At what pressure does the band gap of NaHF2 (R-3m) come to 8.23 eV, within 0.05 eV? Calculations with r2SCAN in the unnamed code answer this. Results are available solely for -2, -1, 0, 0.3, 0.7, 1.5, 3, 5 and 10 GPa.

Run one, at 10 GPa, gives 8.56 eV. Since the result at the extreme setting was already too high, the search continues on the one remaining side with 0.7 GPa, which gives 7.89 eV. A straight line through the last two runs reaches the target at about 5.42 GPa, and the nearest available setting, 5 GPa, gives 8.24 eV. This is within the tolerance of the target, and the search ends.